The question is which of 8 films with (10-10) faces reaches an ionisation energy of 6.4 eV within 0.1 eV. Each candidate gets its own PBEsol calculation in SIESTA 5.4.2. The geometries come from an earlier relaxation with PBE. The band gap of each candidate is known from earlier calculations:

\begin{tabular}{lrrr}
\hline
candidate & crystal structure & film & band gap (eV) \\
\hline
CdTe(10-10) & P3\_221 & 9.3 Å & 0.63 \\
ScAlN2(10-10) & R-3m & 5.3 Å & 0.75 \\
Lu2Sc4Al3N9(10-10) & – & 8 Å, Lu at the surface & 0.52 \\
Mg2CdO3(10-10) & P-3m1 & 5.4 Å & 0.20 \\
ScAl3O6(10-10) & P-3m1 & 8.2 Å & 3.11 \\
Sn2PbS3(10-10) & P-3m1 & 7.2 Å & 0.49 \\
SiC(10-10) & P6\_3mc & 5.4 Å, H-capped & 3.08 \\
NbGaC2(10-10) & P6\_3mc & 11.9 Å & 0.29 \\
\hline
\end{tabular}

I rely on a trend seen in earlier results for films with (10-10) faces: those with a larger band gap mostly have a higher ionisation energy. The first run, on SiC(10-10), gives 5.1 eV. Too low, so I move to a larger band gap and pick ScAl3O6(10-10) (3.11 eV). The result is 6.4 eV. The result is close enough to 6.4 eV, which makes this the crystal I was after.